We seek the biaxial strain in the (10-10) plane at which Li3N (P6/mmm) has a maximum zone-centre phonon frequency without LO shift of 706 cm⁻¹ (tolerance 10 cm⁻¹). The maximum zone-centre phonon frequency without LO shift is calculated with PBEsol, using VASP 6.6.1. The runs are restricted to -3, -1.5, 0, +1.5 and +3 %, and no other settings are available.

Run 1 at +3 %: 618 cm⁻¹. Since the first run was already at an end of the range and came out too low, all remaining settings lie on one side. 0 % is next and gives 687 cm⁻¹. A straight line through the last two runs reaches the target at about -0.8 %. The nearest available setting is -1.5 %, which gives 740 cm⁻¹. Between the neighbouring settings -1.5 % and 0 % the result passes 706 cm⁻¹, but neither comes within the tolerance. The best available is 0 %, giving 687 cm⁻¹. Drawing a straight line between the two results, the target would be reached at about -0.5 %.

The table below lists every run described above, in the order in which it was carried out.

\begin{tabular}{lr}
\hline
strain (\%) & max. phonon at Γ, no LO shift (cm⁻¹) \\
\hline
3 & 618 \\
0 & 687 \\
-1.5 & 740 \\
\hline
\end{tabular}